### Finding the right share of Pb replaced by Zn for a chosen volume per atom in PbSe (rock salt)

The goal is a volume per atom of 18.29 Å³ for PbSe (rock salt), give or take 0.50 Å³. The question is what share of Pb replaced by Zn gets there. We use PBEsol calculations in GPAW to find out. Runs were possible at a fixed set of settings only. These were 0, 25, 50, 75 and 100 %.

A first calculation at 75 % gives 20.95 Å³. The result is above the target. We need a second point to learn the direction. At 25 %, we get 26.14 Å³.

We went the wrong way. At 100 %, on the opposite side, the calculation gives 18.28 Å³. That meets the target of 18.29 Å³, so the search is over.